What strain along [110] under uniaxial stress gives BaTe (rock salt) a volume per atom of 42.16 Å³, within 0.02 Å³? PBEsol calculations in Quantum ESPRESSO provide the answer. The choice is limited to -1.5, -0.75, 0, +0.75 and +1.5 %, since runs are possible only there.

The first run, at -0.75 %, gives 41.83 Å³. So far the result is too low, and stretching a crystal usually gives it more volume. The search therefore continues with +0.75 %, giving 42.06 Å³. By a straight line through the last two points the target lies at about +1.40 %. The run at +1.5 %, nearest to it, gives 42.17 Å³. This is within the tolerance, so the search ends after three runs.

For reference, the runs are listed below in the order they were made.

| strain (%) | volume per atom (Å³) |
|---|---|
| -0.75 | 41.83 |
| 0.75 | 42.06 |
| 1.5 | 42.17 |